Data for SiGeSn (P3m1): volume per atom against strain along [11-20] under uniaxial stress

Calculations with PBE+D3(BJ) in VASP were used to determine the strain along [11-20] under uniaxial stress at which the volume per atom of SiGeSn (P3m1) reaches 25.71 Å³, within 0.02 Å³. No settings other than -3, -2, -1 and 0 % were considered in the calculations.

The value obtained in the first run, at -3 %, is 25.57 Å³. The next run used -2 %, which gave 25.72 Å³. This setting was chosen on the side indicated by physics, since stretching a crystal usually gives it more volume and the preceding value was too low. This value lies within the tolerance, so the search was concluded after two runs. An interpolation between the runs gives about -2.07 % for exactly 25.71 Å³.